To identify a crystal with a density of 6.4 g/cm³ (tolerance 0.3 g/cm³) among 9 crystals that contain molybdenum, candidates were calculated sequentially with MACE-MPA-0 in MACE 0.3.16.

The following table lists the candidates with their mean atomic masses, which are known beforehand.

| candidate | mean atomic mass (u) |
|---|---|
| Ta2Mo3 (C2/m) | 129.9 |
| Ta2MoN3 (P-62m) | 83.3 |
| NbCo2Mo (Cmmm) | 76.7 |
| FeMo4Se8 (F-43m) | 82.4 |
| TiMo3 (Pm-3n) | 83.9 |
| AgPt2IrMo4 (Pmm2) | 134.3 |
| Ir6MoSi6 (P6/mmm) | 109.1 |
| Ta2W2Mo (Fmm2) | 165.1 |
| HfTiMo2O8 (P2/m) | 45.5 |

The selection uses a trend from earlier results for crystals that contain molybdenum: where the mean atomic mass is higher, the density is mostly higher.

1. The search starts with TiMo3, which gives 8.8 g/cm³.
2. Too high. Moving to a lower mean atomic mass, the next run is HfTiMo2O8 (mean atomic mass 45.5 u), with a result of 6.3 g/cm³.

This is the required crystal. The search is complete after two runs.